Finding a crystal with a wanted band gap among crystals that contain magnesium

Using PBEsol in VASP 6.6.1, we will calculate the band gap of 9 crystals that contain magnesium one by one until we find one at 1.4 eV, allowing a deviation of 0.1 eV. Since the mean nearest-neighbour distance of each candidate was calculated earlier, we can list it right away:

| candidate | structure | mean nearest-neighbour distance (Å) |
|---|---|---|
| MgZnCd2Hg2O6 | Cm | 2.0660 |
| Mg3B2O6 | Pnnm | 1.5714 |
| MgMoPb2O6 | I4/m | 2.0710 |
| MgHg | CsCl type | 2.9768 |
| Mg2Sb2O7 | C2/m | 1.9260 |
| CaMgO2 | P3m1 | 2.0440 |
| Mg2Hg2Se3S | Fmm2 | 2.5246 |
| Mg6Zn2Te7Se | Imm2 | 2.6786 |
| MgZnHg2S4 | Pmm2 | 2.4426 |

Here a trend helps: among crystals that contain magnesium, a larger mean nearest-neighbour distance mostly goes with a smaller band gap, according to earlier results. This guides which candidate to try next. To start, we calculate Mg3B2O6 and obtain 5.3 eV. That is too high, so next is a crystal with a larger mean nearest-neighbour distance: Mg6Zn2Te7Se, at 2.6786 Å. It gives 0.5 eV. Using a straight line through the two latest results, the estimate is a mean nearest-neighbour distance of about 2.4710 Å. Of the candidates left, MgZnHg2S4 (2.4426 Å) is closest, and its result is 0.6 eV. This is too low, so a crystal with a smaller mean nearest-neighbour distance is taken next: MgMoPb2O6, with 2.0710 Å. It gives 1.4 eV. Here we have found the crystal we wanted, after four runs.